Candidates from a set of 11 crystals of space group P3m1 that contain nitrogen are calculated one at a time with PBE in VASP 6.6.1, until one shows a formation energy of -0.68 eV/atom within 0.05 eV/atom.

The table below lists the volume per atom of each candidate from earlier calculations.

| candidate | volume per atom (Å³) |
|---|---|
| VPbAsN | 19.10 |
| ScAl3Ga2N6 | 11.66 |
| Hf2TaC2N | 11.87 |
| HgSnPN | 21.90 |
| TaVCN | 10.19 |
| Al3In3B2N8 | 11.42 |
| WMo7N8 | 10.16 |
| Ga2In3BN6 | 12.97 |
| ZnSiN2 | 10.77 |
| GaIn2SbN2 | 19.62 |
| CrW3N4 | 11.61 |

Among crystals of space group P3m1 that contain nitrogen, a larger volume per atom mostly goes with a higher formation energy in earlier results. We use this trend to choose the next candidate.

A first calculation for Al3In3B2N8 gives -0.34 eV/atom. The value exceeds the target, and we choose TaVCN, whose volume per atom is smaller at 10.19 Å³. It gives -0.65 eV/atom. The result identifies this crystal as the one sought.